### Matching a target Young's modulus within crystals of space group R-3m

One candidate at a time, rVV10 runs in the unnamed plane-wave code look for a crystal among 12 crystals of space group R-3m with a Young's modulus of 52.6 GPa, within 1.0 GPa. The table lists the formation energy of each candidate, as known from earlier calculations.

| candidate | formation energy (eV/atom) |
|---|---|
| Bi2Te2Se | -0.296 |
| As2Te2Se | -0.052 |
| PbBi2Te2S2 | -0.438 |
| GeSnSb4Te8 | -0.146 |
| Bi2Sb2S3 | -0.354 |
| ZnCN2 | -0.092 |
| Ga2Te2Se | -0.200 |
| Sb2TeSe2 | -0.182 |
| GePb3Se4 | -0.317 |
| MgSc2Se4 | -1.349 |
| GeBi2Te4 | -0.189 |
| MgGa2Se4 | -0.753 |

The choice is guided by earlier results for crystals of space group R-3m: a higher formation energy has mostly come with a higher Young's modulus. Starting with As2Te2Se, the calculated Young's modulus is 56.8 GPa. The result is too high. Next comes GeSnSb4Te8, whose formation energy is lower (-0.146 eV/atom). It gives 55.5 GPa. The linear estimate from the last two results is a formation energy of about -0.356 eV/atom. The closest remaining candidate is Bi2Sb2S3, at -0.354 eV/atom: 55.2 GPa. This is too high. The next candidate should have a lower formation energy. PbBi2Te2S2, at -0.438 eV/atom, gives 53.2 GPa. With this result the search has found its crystal, after four runs.